The goal is a crystal with a volume per atom of 21.475 Å³, within 0.500 Å³, from a pool of 10 crystals of space group Imm2 that contain phosphorus. Calculations with PBE, run in VASP, check the candidates one by one.

What is known in advance is the mean atomic mass of each candidate, given in the following table.

```
candidate    mean atomic mass (u)
Al3PN2                      23.32
Al4GaIn2P7                  44.58
Zn3Ge3P4Br4                 61.25
Al3SbP2                     44.11
Al2GaP3                     36.10
Zn3Ge3P4I4                  74.68
B5SbP4                      29.97
AlGa2SbP2                   58.36
Ga5AsP4                     54.74
Ga2Sb3As2P3                 74.75
```

Within crystals of space group Imm2 that contain phosphorus, earlier results link a higher mean atomic mass to a larger volume per atom in most cases. That link steers the choice. The first candidate is B5SbP4, with a volume per atom of 12.882 Å³. The result lies below the target. We move to a crystal with a higher mean atomic mass, Zn3Ge3P4Br4 (61.25 u), and get 24.627 Å³. A linear estimate from the last two results points to a mean atomic mass near 52.86 u. The closest remaining candidate is Ga5AsP4, with 54.74 u, and its result is 21.384 Å³. The value lies within the tolerance, which makes this crystal the answer to the search.